I looked for the thickness of a film with (010) faces at which TiO2 (Pnma) has a band gap of 4.81 eV, within 0.04 eV. The runs used HSE06 in VASP. I didn't relax the structures with the method used here. They had been relaxed with PBE beforehand. The calculations can only be done at 3.8, 5.7, 7.5 and 9.4 Å, so those are the values to pick from.

I started at 5.7 Å. That gave 5.03 eV. That was above the target, and one run can't show the direction. A second run at 9.4 Å gave 4.49 eV. The target lies between the results at 5.7 Å and 9.4 Å. So I tried 7.5 Å, which lies between them. It gave 4.82 eV. This lies within the tolerance of the target. The search took three runs.